Search among films that contain tellurium for a target band gap

The aim is to find, among 12 films that contain tellurium, one with a band gap of 1.1 eV, within 0.1 eV. Candidates are calculated one at a time with LDA in the unnamed plane-wave code. Values of the mean nearest-neighbour distance from earlier calculations are collected below for all candidates.

| candidate | crystal structure | film | mean nearest-neighbour distance (Å) |
|---|---|---|---|
| Y4Te4SeS(100) | Imm2 | 4.4 Å | 2.818 |
| ZnCd2Te2Se(010) | Imm2 | 4.3 Å | 2.559 |
| Te5Se(100) | C2 | 5.9 Å | 2.880 |
| CdSnTe2(11-20) | R-3m | 4.3 Å | 2.788 |
| Mg2CdHg2Te3S2(010) | Cm | 4.4 Å | 2.529 |
| AlAgTe2(110) | I-42d | 11.0 Å | 2.601 |
| Be2Cd2HgTe5(11-20) | R3m | 8.6 Å | 2.556 |
| PbTe(110) | rock salt | 18.1 Å | 3.059 |
| YBiTeO2(100) | I4mm | 3.9 Å | 2.288 |
| ZnCdTeSe(11-20) | R3m | 10.5 Å | 2.503 |
| Zn2CdHg2Te5(010) | Cm | 8.8 Å | 2.635 |
| Zn5Be15Te2S18(11-20) | – | 9 Å, Te at the surface | 2.076 |

The choice is guided by earlier results for films that contain tellurium: those with a larger mean nearest-neighbour distance mostly have a smaller band gap.

1. First, AlAgTe2(110) is calculated, giving 1.4 eV.
2. CdSnTe2(11-20) follows, as its mean nearest-neighbour distance of 2.788 Å is larger and the last result was too high. The result is 0.7 eV.
3. Drawing a straight line through the last two results points to a mean nearest-neighbour distance of about 2.681 Å. Zn2CdHg2Te5(010), with 2.635 Å, is nearest among those left and gives 1.1 eV.

The search is complete, since this crystal's result is within the tolerance.